This section determines the biaxial strain in the (001) plane at which SiGe2SnO8 (P-1) attains a volume per atom of 9.64 Å³, within 0.01 Å³, using r2SCAN calculations carried out in GPAW. Calculations are available at -0.5, 0, +0.5 and +1 % and at no other settings.

We begin at 0 %, where the calculation yields 9.58 Å³.

With the current result too low, the next step follows from the fact that stretching a crystal usually gives it more volume. That step is +1 %, and its value is 9.70 Å³.

A linear estimate from the last two results puts the target near +0.50 %. The closest setting that can be used is +0.5 %, where the result is 9.64 Å³.

Here the result agrees with the target of 9.64 Å³ to within the tolerance, and the search closes after three runs.